I wanted to know at which biaxial strain in the (110) plane the strain normal to the plane of Hf3NbO8 (P-4m2) would come to -0.77 %, within 0.08 %. This was worked out with PBE calculations in VASP. Calculations could be done only for the settings -1.6, -0.8, +0.8 and +1.6 %, and no values between or beyond these were available.

The search began at +0.8 %, with a result of -0.38 %.

At this point the value was too high. From physics, a crystal that is stretched in a plane usually gets thinner across it. Following this, +1.6 % was run next and gave -0.76 %.

This was within the tolerance of the target, so the search ended.